This part of the report searches for the biaxial strain in the (010) plane that gives MgZn2O3 (Cmc2_1) a mean nearest-neighbour distance of 1.999 Å, within 0.001 Å, based on calculations with PBE in VASP. Only the settings -2, -1, 0, +1 and +2 % were available for the runs.

The first run, at 0 %, gives 1.993 Å. It is known that stretching a crystal usually moves its atoms apart. As the current value was too low, this pointed towards +1 %, and that run returned 1.999 Å. As this falls within the allowed deviation from 1.999 Å, the search stopped here, having taken two runs in total.